The task is to find which of 14 crystals of space group P-3m1 has a mean nearest-neighbour distance of 2.5797 Å, within 0.0400 Å. We shall calculate the mean nearest-neighbour distance with PBEsol in the unnamed plane-wave code, taking one candidate after another.

For every candidate we already know the mean atomic mass, as shown in the following table.

| candidate | mean atomic mass (u) |
|---|---|
| Hf3SnPb2O9 | 80.84 |
| Sn3Te2Se | 115.05 |
| Mg2TaO3 | 46.26 |
| NbAl2Ru3 | 75.01 |
| CdAg2Au | 131.28 |
| W2MoO9 | 50.64 |
| Ba2SrF6 | 52.92 |
| TaNbC2 | 74.47 |
| Ni5Pd | 66.65 |
| Zr2WN3 | 68.05 |
| Co2Rh | 73.59 |
| LiTiO2 | 21.70 |
| LaYMn2O6 | 43.37 |
| TaAl5 | 52.64 |

In earlier results for crystals of space group P-3m1, the mean atomic mass and the mean nearest-neighbour distance mostly rise together, with a higher mean atomic mass going with a larger mean nearest-neighbour distance. This tells us which candidate to pick.

We begin with Ni5Pd, which gives a mean nearest-neighbour distance of 2.4537 Å.

Since the value is too low, we look for a higher mean atomic mass. NbAl2Ru3 has 75.01 u, and its result is 2.5954 Å.

That is close enough to the target of 2.5797 Å, so the search ends with this crystal.